Calculations with PBE+D3(BJ) in VASP are used to determine the biaxial strain in the (001) plane at which CdHgI2Br2 (P-4m2) attains a density of 5.528 g/cm³, to within 0.007 g/cm³. The search is confined to the settings -3, -1.5, 0, +1.5 and +3 %, since these are the only ones at which a run can be made.

We begin at +1.5 %, where the calculation gives 5.460 g/cm³. It is known that stretching a crystal usually lowers its density. With the current value too low, this fixes the side on which the search must continue, and the run with −1.5 % returned 5.530 g/cm³. That is close enough to 5.528 g/cm³, so no further run is needed. Interpolating between the runs, one would reach exactly 5.528 g/cm³ at about −1.41 %.